The task is to find which of 10 point defects in crystals that contain silicon has a maximum gap near the Fermi level of 0.648 eV, within 0.090 eV. Single-candidate runs with r2SCAN in GPAW are used. For each candidate, the change in volume per atom from earlier calculations is as follows.

```
candidate	crystal structure	defect	change in volume (%)
SiGe2	P3m1	8.33% Ga	0.355
Ru4Si3Ge	R3	As-doped, cell of 32 atoms	0.352
Si2Ge3	Cm	25% B	-8.096
MgSiO3	R3c	F-doped, cell of 40 atoms	4.015
Si5Ge7	C2	20% Ga	1.568
Si2GeN4	P2_1/m	C-doped, cell of 28 atoms	1.339
Ge2SiN4	spinel	In-doped, cell of 28 atoms	3.076
Si2Ge	P3m1	Al-doped, cell of 24 atoms	1.188
HfSiC2	R3m	Al-doped, cell of 28 atoms	0.991
Si3Ge2	R-3m	Sb-doped, cell of 30 atoms	1.521
```

For point defects in crystals that contain silicon, earlier results indicate that the maximum gap near the Fermi level is mostly larger when the change in volume per atom is larger. This is used to select candidates.

The search begins with As-doped Ru4Si3Ge, for which the calculated maximum gap near the Fermi level is 0.246 eV. Since the result falls short of the target, the search turns to Sb-doped Si3Ge2, whose change in volume per atom is larger, at 1.521 %. Its result is 0.511 eV. A straight line through the last two results puts the target at a change in volume per atom of about 2.125 %. Of the remaining candidates, Si5Ge7 with 20% Ga comes nearest (1.568 %). It gives 0.628 eV. With a deviation from 0.648 eV inside the tolerance, this crystal is the one sought.